Target lattice parameter a of SrCu5 (P6/mmm): search over the share of Cu replaced by Zn

The share of Cu replaced by Zn is varied until the lattice parameter a of SrCu5 (P6/mmm) lies within 0.0100 Å of 5.1804 Å. The lattice parameter a is obtained with PBEsol in the unnamed plane-wave code. Only the settings 0, 40, 60, 80 and 100 % are available for calculation.

At 100 %, the first run yields 5.4237 Å. A value that is too high at the end of the range leaves only one direction open. This was the case for the first run. The next run used 80 %. The calculation gave 5.3994 Å. The target has not yet been reached in this direction. The next run is at 40 % and gives 5.3074 Å. The direction was right, but the step was short. At 0 %, further on, the result is 5.1820 Å. The deviation from 5.1804 Å is within the tolerance. In total, the search took four runs.